**Selecting from crystals of three elements by maximum zone-centre phonon frequency without LO shift**

Using PET-MAD-S 1.6 in UPET, the maximum zone-centre phonon frequency without LO shift is calculated candidate by candidate until one of the 10 crystals of three elements comes within 10 cm⁻¹ of 361 cm⁻¹. The table below lists the mean nearest-neighbour distance of each candidate, taken from earlier calculations.

| candidate | structure | mean nearest-neighbour distance (Å) |
|---|---|---|
| CdPbAs2 | P-4m2 | 2.66 |
| Pd6Si2Ge | P-6 | 2.49 |
| Sr3PbF8 | C2/m | 2.51 |
| TaNbC2 | P4/mmm | 2.24 |
| Si4GeC | Imm2 | 2.17 |
| LaAlPb | I4_1md | 2.93 |
| Si5GeSn2 | Cm | 2.45 |
| Al3Ga4As7 | R3m | 2.46 |
| K2PbBr6 | P4/mnc | 2.88 |
| Zn2IBr3 | P-6m2 | 2.57 |

The choice of candidates follows a pattern seen in earlier results for crystals of three elements: a larger mean nearest-neighbour distance mostly comes with a lower maximum zone-centre phonon frequency without LO shift.

Starting with Zn2IBr3, the calculation gives 182 cm⁻¹.

That is too low, so a crystal with a smaller mean nearest-neighbour distance comes next: TaNbC2, with 2.24 Å. It gives 515 cm⁻¹.

Following a straight line through the previous two results, a mean nearest-neighbour distance of about 2.39 Å should hit the target. The candidate nearest to that is Si5GeSn2 (2.45 Å), giving 450 cm⁻¹.

That is too high, so a crystal with a larger mean nearest-neighbour distance comes next: Sr3PbF8, with 2.51 Å. It gives 334 cm⁻¹.

A linear estimate from the last two results gives a mean nearest-neighbour distance of about 2.50 Å. With 2.49 Å, Pd6Si2Ge is the closest of the remaining crystals, and it yields 357 cm⁻¹.

This is the crystal that was looked for, so the search ends here.